Which of 11 crystals that contain selenium has a transverse speed of sound of 2.14 km/s, within 0.03 km/s? The transverse speed of sound is calculated for one candidate at a time with PBE in VASP. Candidates and their volume per atom, from prior calculations:

| candidate | structure | volume per atom (Å³) |
|---|---|---|
| Zn2Hg2SeS3 | P3m1 | 24.31 |
| NaSbSeS | R3m | 24.83 |
| Mg3CdTe2Se2 | Cmm2 | 31.07 |
| Mg3ZnSe4 | Pm-3m | 20.51 |
| MgZn2CdTe2Se2 | Cmm2 | 29.01 |
| Sn2SeS | R-3m | 26.40 |
| MgZnSe2 | P3m1 | 25.27 |
| Zn2Be2TeSe3 | Pmm2 | 21.71 |
| ZnCd3Te2Se2 | Cmm2 | 31.22 |
| AlAgSeS | Cc | 23.35 |
| Zn6Te4SeS | C222 | 26.81 |

Among crystals that contain selenium, a larger volume per atom mostly goes with a lower transverse speed of sound, according to earlier results. The search uses this.

1. First calculated: Sn2SeS, at 2.33 km/s.
2. The result exceeds the target. Next is a crystal with a larger volume per atom, MgZn2CdTe2Se2 (29.01 Å³), which gives 1.93 km/s.
3. From the last two points, a linear estimate points to a volume per atom of roughly 27.64 Å³. Zn6Te4SeS, with 26.81 Å³, is the nearest candidate left. Its result is 2.14 km/s.

This crystal meets the criterion, so no further candidates are checked.